Among 9 crystals of space group P-4m2, we look for a minimum optical phonon frequency of 156.0 cm⁻¹, within 9.0 cm⁻¹, by computing one candidate at a time with PBE in the unnamed plane-wave code. The table below gives the mean nearest-neighbour distance of every candidate from earlier calculations.

| candidate | mean nearest-neighbour distance (Å) |
|---|---|
| In6BiSb5 | 2.884 |
| MnHgS2 | 2.468 |
| TiSiC2 | 1.950 |
| GePb2C | 2.494 |
| Ga6BiSb5 | 2.703 |
| YGaN2 | 2.090 |
| Tl6BiSb5 | 2.952 |
| B2PN | 1.741 |
| Al6BiSb5 | 2.705 |

The choice of candidates follows a trend seen in earlier results for crystals of space group P-4m2. In these, a larger mean nearest-neighbour distance usually comes with a lower minimum optical phonon frequency.

The search begins with GePb2C, which yields 40.9 cm⁻¹. The result lies below the target, which points to YGaN2 with its smaller mean nearest-neighbour distance of 2.090 Å. It yields 160.6 cm⁻¹. The crystal thus meets the target of 156.0 cm⁻¹, and no further candidate is needed.